The question here is at which biaxial strain in the (001) plane the band gap of Cd2SeS (P-4m2) reaches 0.56 eV, within 0.01 eV, and we answer it with PBEsol calculations in VASP 6.6.1. Only the settings 0, +1.5, +3 and +4.5 % are available for runs, so the search is limited to these.

At 0 %, the first calculation yields 0.68 eV. Since the extreme setting we began with gave a value that was too high, the search could only proceed in one direction. Running +3 % next gave 0.56 eV. That is close enough to the target of 0.56 eV, and no further runs are needed.